The aim is to find the pressure at which PtSn (NiAs type) has a density of 12.732 g/cm³, within 0.030 g/cm³. Each run is an LAK calculation in VASP. The choice of setting is restricted to 0, 2, 4 and 6 GPa.

Starting at 0 GPa gives 12.355 g/cm³. The result so far is too low, and pressure raises the density. This points to 2 GPa. Result: 12.555 g/cm³. From the last two runs, a linear estimate gives roughly 3.8 GPa. The closest setting that can be used is 4 GPa. It yields 12.743 g/cm³. This is within the tolerance, and the search ends after three runs.

The runs are summarized below in the order in which they were performed.

```
pressure (GPa)  density (g/cm³)
0                        12.355
2                        12.555
4                        12.743
```